Among 14 crystals of space group I4/mmm, I looked for one with a mean nearest-neighbour distance of 2.23 Å, within 0.03 Å, calculating the mean nearest-neighbour distance with MACE-MPA-0 in MACE 0.3.16 for one candidate at a time. The known values of mean atomic mass for the candidates are these:

| candidate | mean atomic mass (u) |
|---|---|
| SrS2 | 51 |
| Cd3Te2S | 104 |
| SrO2 | 40 |
| KFe2As2 | 60 |
| SrSe2 | 82 |
| Y2AgO4 | 50 |
| Si2Sb2O | 63 |
| HfNb3N4 | 64 |
| Zr3HfO8 | 48 |
| Na2Ti2Sb2O | 57 |
| CsMn2P2 | 61 |
| Cs2Rb2Br2O | 88 |
| Eu2CuO4 | 62 |
| V7Fe | 52 |

To choose the next candidate, I relied on earlier results for crystals of space group I4/mmm: those with a higher mean atomic mass mostly show a larger mean nearest-neighbour distance.

Starting with SrSe2, I obtained a mean nearest-neighbour distance of 2.69 Å. This value is too high. A lower mean atomic mass was called for, so I chose Na2Ti2Sb2O, at 57 u, which gave 2.57 Å. As the value was too high, I moved to SrO2, whose mean atomic mass of 40 u is lower. It gave 1.87 Å. That is too low, so I took a crystal with a higher mean atomic mass next: V7Fe, with a mean atomic mass of 52 u. It gave 2.55 Å. A straight line through the last two results puts the target at a mean atomic mass of about 46 u. Of the candidates left, Zr3HfO8 comes nearest, at 48 u, and it gave 2.21 Å. The search can stop here, as this crystal matches the target value, 2.23 Å.